The question is at which biaxial strain in the (0001) plane the maximum zone-centre phonon frequency without LO shift of W3MoS8 (P-6m2) reaches 483 cm⁻¹, to within 1 cm⁻¹. We answer it by calculation with PBE+D3(BJ) in VASP 6.6.1. The calculations are limited to a fixed set of settings, namely -4.5, -3, -1.5 and 0 %, and no values in between are available.

At 0 %, the starting point, the result is 467 cm⁻¹.

The first run used a setting at one end of the available range, and its value came out too low. Only settings on one side remain, so the next run uses -1.5 %. It gives 473 cm⁻¹.

Treating the last two runs as lying on a straight line, the target falls at about -4.0 %. At -4.5 %, the nearest available setting, we find 483 cm⁻¹.

With this the target of 483 cm⁻¹ is reached within the tolerance, and the search ends after three runs.